The goal is a lattice parameter a of 13.49 Å for Ge4Te3Se (C2/m), within 0.03 Å. The setting varied is the pressure. Calculations use PET-MAD-S 1.6 in UPET. Runs are possible only at the following settings: 0, 2, 4 and 8 GPa.

The search starts at 2 GPa. The result is 13.63 Å. The current value is too high. It is known that pressure usually shortens the lattice parameters. The search therefore moves to 8 GPa, which gives 13.27 Å. Fitting a straight line to the last two runs gives an estimate of 4.3 GPa. The run is made at 4 GPa, the nearest available setting. The result is 13.50 Å. This meets the tolerance. The workflow ends the search.